The question was which of 9 crystals of space group C2 came to a band gap of 0.31 eV, within 0.07 eV. Candidates were calculated one after the other with PBEsol in VASP.

Known beforehand, the mean atomic mass of each candidate is listed below.

| candidate | mean atomic mass (u) |
|---|---|
| Hg6TeSe3S2 | 136.01 |
| LaYTa2O8 | 59.81 |
| Sc4N3F3 | 27.88 |
| In5As2P3 | 81.69 |
| Si2GePbO8 | 38.67 |
| LiZnPTe2Se2 | 73.78 |
| HfSi3Pb2N8 | 56.37 |
| YSc2In3N6 | 50.61 |
| KCrAs2O7 | 32.08 |

For crystals of space group C2, earlier results showed mean atomic mass and band gap moving in opposite directions: where the mean atomic mass was higher, the band gap was mostly smaller. The candidates were chosen accordingly.

Started with Hg6TeSe3S2, which gave 0.00 eV. Too low, so a crystal with a lower mean atomic mass was taken next: In5As2P3 (mean atomic mass 81.69 u). It gave 0.17 eV. The last two results, joined by a straight line, placed the target near a mean atomic mass of 36.96 u. The nearest candidate left, Si2GePbO8 at 38.67 u, was run next and gave 1.97 eV. From a straight line through the last two points, the target lay at a mean atomic mass of about 78.34 u. LiZnPTe2Se2, at 73.78 u, was the closest match left, and it gave 0.83 eV. Stopped the search after four runs. The results and the search rule placed the mean atomic mass of the wanted crystal between 73.78 u and 81.69 u. No remaining candidate had a mean atomic mass in that range. The closest was In5As2P3, with 0.17 eV.